The task is to find the biaxial strain in the (001) plane that brings the density of In2Ni3Sb2 (C2/m) to 8.40 g/cm³ within 0.02 g/cm³. To this end, calculations were performed with r2SCAN in VASP. The available settings are limited to -1.5, 0, +1.5 and +3 %, and calculations at intermediate values are not possible.

The initial run was made at 0 % and produced 8.54 g/cm³. The value obtained so far is too high. Since stretching a crystal usually lowers its density, the next run was made at +1.5 %, which gives 8.41 g/cm³. The search is therefore complete: +1.5 % gives 8.41 g/cm³, which meets the target.